## Finding the crystal among crystals with the cubic perovskite structure with the wanted effective hole mass

Which of these 11 crystals with the cubic perovskite structure has an effective hole mass of 1.24 mₑ, within 0.05 mₑ? We calculate the effective hole mass one candidate at a time with LAK in VASP.

From previous calculations we know the minimum direct gap for every candidate. Here they are:

\begin{tabular}{lr}
\hline
candidate & minimum direct gap (eV) \\
\hline
CsSrH3 & 3.34 \\
KPbCl3 & 2.86 \\
CsGeBr3 & 0.99 \\
CsSnBr3 & 0.98 \\
SrHfS3 & 1.87 \\
CsCaH3 & 3.80 \\
SrHfSe3 & 1.44 \\
CsBaH3 & 2.57 \\
CsCaBr3 & 5.46 \\
CsPbBr3 & 2.39 \\
BaZrO3 & 4.07 \\
\hline
\end{tabular}

We lean on earlier results for crystals with the cubic perovskite structure, in which a larger minimum direct gap mostly goes together with a larger effective hole mass.

First up is CsSnBr3, with an effective hole mass of 0.09 mₑ. To bring the value up to the target, we chose a crystal with a larger minimum direct gap, namely BaZrO3 at 4.07 eV. The result is 1.27 mₑ. So this is the crystal we were looking for, and the search ends after two runs.